The biaxial strain in the (100) plane is varied until the in-plane stress of Si3Ge4Sn3 (Cm), calculated with PET-MAD-S 1.6 in UPET 0.3.1, lies within 0.2 GPa of 1.1 GPa. The choice is limited to -1.6, -0.8, +0.8 and +1.6 %, since runs are possible only there.

Starting at −1.6 %, the value is −2.0 GPa. The value so far is too low. Since more stretching needs more tensile stress, the next setting is −0.8 %, which gives −0.9 GPa. A straight line through the last two runs reaches the target at about +0.65 %. The nearest available setting, +0.8 %, gives 1.1 GPa. That lies close enough to the target of 1.1 GPa, and the search stops here.